Question: at which pressure does the shortest interatomic distance of Au (fcc) reach 2.840 Å, within 0.009 Å? We answer it with calculations using PBEsol in the unnamed code. The available settings are -2, -1, 0, 4.2, 9, 18, 45 and 60 GPa. There are no runs at any other setting.

The first run is at 0 GPa and gives 2.887 Å. We know that pressure usually brings the atoms closer together. With the current value too high, that points to 4.2 GPa, and the run there gives 2.866 Å.

A linear estimate from the last two runs gives about 9.4 GPa. The closest available setting is 9 GPa, and it gives 2.844 Å. That meets the target of 2.840 Å within the tolerance, which ends the search.